At which thickness of a film with (0001) faces does the density of states near the Fermi level of NbSi2 (P6_222) come to 0.712 states/eV per atom, within 0.004 states/eV per atom? The search answers this with r2SCAN+rVV10 calculations in VASP 6.6.1. The structures used here come from an earlier relaxation with r2SCAN. Calculations are available only at 6.6, 8.8, 11 and 13.1 Å.

A first calculation at 8.8 Å yields 0.721 states/eV per atom.

The target is lower than this. To learn which way to go, a second run is made at 11 Å. It yields 0.712 states/eV per atom. This is within the tolerance. The search ends here.